The aim is to find the biaxial strain in the (10-10) plane at which Ge2Pb3Te5 (R-3m) has a volume per atom of 29.605 Å³ within 0.070 Å³, using PBEsol calculations in VASP 6.6.1. Runs are available only at -2, -1, 0, +1 and +2 %.

The first run, at 0 %, gives 30.185 Å³. The result so far is too high. Since stretching a crystal usually gives it more volume, the next run uses -1 %, which gives 29.831 Å³. The last two results, joined by a straight line, point to about -1.6 %. We run the nearest available setting, -2 %, and obtain 29.476 Å³. Neither -2 % nor -1 % gives a result within the tolerance, although the target of 29.605 Å³ falls between them. These are neighbouring settings, so no other choice remains. The closest result is 29.476 Å³, for -2 %, and a straight line between the two points reaches the target at about -1.6 %.